Let me now determine at which pressure the density of BaF2 (fluorite) equals 5.381 g/cm³ to within 0.030 g/cm³. I calculate it with PET-OMAD-S+D3(BJ), running UPET. The runs I have available cover 0, 2, 4, 6 and 8 GPa and nothing in between.

I begin at 0 GPa, which gives 5.086 g/cm³. The value so far is too low. Since pressure raises the density, I move to 2 GPa, which gives 5.251 g/cm³.

A linear estimate based on the last two runs points to about 3.6 GPa. At 4 GPa, the nearest available setting, the result is 5.392 g/cm³. This is near enough to 5.381 g/cm³, and the search is finished.